## Finding the pressure that gives TiAl (P4/mmm) the right shortest interatomic distance

Calculations with r2SCAN in the unnamed plane-wave code are used to track down the pressure at which the shortest interatomic distance of TiAl (P4/mmm) comes to 2.722 Å, allowing a margin of 0.009 Å. Runs are available at -2, -1, 0, 0.9, 2.1, 4.5, 9, 15, 22.5 and 30 GPa and at no other settings.

At 0 GPa, the opening run comes out at 2.813 Å. It is known that pressure usually brings the atoms closer together. Since the value found so far is too high, the search shifts accordingly to 0.9 GPa, where the result is 2.806 Å.

On a linear estimate, the target lies at about 11.70 GPa. The nearest setting that can be used is 9 GPa, and it gives 2.753 Å. Fitting a straight line to the last two points puts the target near 13.74 GPa. At 15 GPa, the nearest setting available, the result is 2.719 Å. This is within the tolerance of the target value, so no further runs are needed.